### A search among crystals of space group I4_1md for a chosen Debye temperature

Among 8 crystals of space group I4_1md, I looked for one with a Debye temperature of 663 K, within 10 K, calculating the Debye temperature with PBEsol in GPAW for one candidate at a time.

The table below lists the mean atomic mass of each candidate, which was known beforehand:

| candidate | mean atomic mass (u) |
|---|---|
| NbAs | 83.9 |
| WP | 107.4 |
| SiCO4 | 17.3 |
| NbP | 61.9 |
| SnSiO4 | 35.1 |
| NbS | 62.5 |
| TaP | 106.0 |
| TaS | 106.5 |

In earlier results for crystals of space group I4_1md, the mean atomic masses and Debye temperatures mostly move in opposite directions, a higher mean atomic mass going with a lower Debye temperature. I used this when choosing among the candidates. The search began with NbP, which gave 543 K. Since this falls short of the target, I turned to a crystal with a lower mean atomic mass, namely SnSiO4 (35.1 u), and obtained 642 K. To bring the value up, the next crystal needed a lower mean atomic mass. I took SiCO4, with 17.3 u, and the result was 737 K. I regret that the search ended without finding a crystal that meets the requirement. By the rule that guided it and by the results obtained, the mean atomic mass of the wanted crystal should fall between 17.3 u and 35.1 u. No untried candidate lies in that interval. Of all the crystals computed, SnSiO4 came closest, with 642 K.